At which strain along [100] under uniaxial stress does the transverse strain of BaZr2PbO6 (P4/mmm) come to -0.24 %, within 0.04 %? This was determined from PET-MAD-S 1.6 calculations in UPET. Only a fixed set of settings can be used for the runs, namely -2, -1, +1 and +2 %.

The initial run was done at -2 % and yields 0.44 %. The value so far is too high. Since a crystal that is stretched in one direction usually shrinks across it, the next run uses +1 %, which gives -0.21 %. The target of -0.24 % is thus met within tolerance, and the search stops here.